# Tuning the mean nearest-neighbour distance of CaF2 (fluorite) through the share of Ca replaced by Zn

For CaF2 (fluorite), where does the mean nearest-neighbour distance hit 2.190 Å, to within 0.009 Å, as we vary the share of Ca replaced by Zn? We find out with PBEsol in GPAW. Now, runs can be done at 0, 25, 50, 75 and 100 %, but not at any other setting.

Our opening run at 0 % yields 2.349 Å. The first run lay at the limit of the available settings, and its value is too high. Of the settings left, 25 % is taken next. The result is 2.255 Å. The linear estimate from the last two runs is about 42 %. We take 50 %, as close as we can get, which gives 2.226 Å. Drawing a straight line through the last two points puts the target near 81 %, so we go to 75 %, the closest available setting, and get 2.195 Å. This lands close enough to 2.190 Å, so we are done after four runs.